Volume per atom of Zn3As2 (Pn-3m) as a function of pressure

Below, the pressure is varied for Zn3As2 (Pn-3m) until its volume per atom lies within 0.1 Å³ of 19.5 Å³. The calculations were done in VASP 6.6.1 with PBEsol. Calculations are available only at the following settings: 0, 1.5, 3 and 6 GPa.

The first run, at 3 GPa, gives 19.1 Å³. We know that pressure lowers the volume per atom. With the value too low, the next run uses 1.5 GPa and gives 19.5 Å³. With this result the target of 19.5 Å³ is met, and the search ends.